Task: find the pressure that brings the volume per atom of CoCu5Sn2 (Pmm2) to 13.1 Å³. The result may deviate by 0.1 Å³. We compute with PET-MAD-S 1.6 in UPET. The search is limited to the settings 0, 2.5, 5 and 10 GPa.

The first run is at 0 GPa. It gives 13.6 Å³. The value so far is too high. We know that pressure lowers the volume per atom. The next setting is therefore 5 GPa. It gives 13.1 Å³. This is close enough. The search is complete after two runs.